Biaxial strain in the (11-20) plane as a means of fixing the maximum zone-centre phonon frequency without LO shift of KNbO3 (R3m)

The question is at which biaxial strain in the (11-20) plane the maximum zone-centre phonon frequency without LO shift of KNbO3 (R3m) comes to 569.0 cm⁻¹ to within 1.0 cm⁻¹. It is answered by calculations with PBEsol in the unnamed code. Only the settings -2, -1, 0, +1 and +2 % are available for the calculations.

An initial run at −1 % returns 562.8 cm⁻¹. Below target, direction unknown. Second run at +1 %: 577.8 cm⁻¹. On a linear estimate the target lies at about −0.2 %. Of the settings available, 0 % is nearest. It gives 568.4 cm⁻¹. This meets the target of 569.0 cm⁻¹ within the tolerance, and the search stops here.

For reference, the complete set of runs is given below in the order of execution.

\begin{tabular}{lr}
\hline
strain (\%) & max. phonon at Γ, no LO shift (cm⁻¹) \\
\hline
-1 & 562.8 \\
1 & 577.8 \\
0 & 568.4 \\
\hline
\end{tabular}